# Screening of crystals that contain palladium for a target maximum zone-centre phonon frequency without LO shift

Calculations with MEAM in LAMMPS 22 Jul 2025 are performed on one candidate at a time to find which of 10 crystals that contain palladium has a maximum zone-centre phonon frequency without LO shift of 308 cm⁻¹, within 5 cm⁻¹.

Values of the bulk modulus are available from earlier calculations for all candidates and are collected in the table below.

| candidate | structure | bulk modulus (GPa) |
|---|---|---|
| Ni3Pd | Pmmn | 187 |
| NiPd5 | P-3m1 | 193 |
| Co3Pd | P-3m1 | 218 |
| Ni4Pd | R-3m | 187 |
| Ni4Pd | C2/m | 187 |
| Co7Pd3 | P3m1 | 233 |
| FePd | WC type | 172 |
| Ni2Pd | Immm | 188 |
| Co3Pd | C2/m | 268 |
| FePd3 | I4/mmm | 175 |

The choice of candidates was guided by earlier results for crystals that contain palladium, according to which those with a higher bulk modulus mostly show a higher maximum zone-centre phonon frequency without LO shift. For Ni2Pd, the first crystal calculated, the maximum zone-centre phonon frequency without LO shift comes out as 242 cm⁻¹. To raise the result, a crystal with a higher bulk modulus is selected: Co3Pd (P-3m1) (218 GPa). Its calculation yields 311 cm⁻¹. This crystal meets the target within the tolerance and is thus the one being looked for.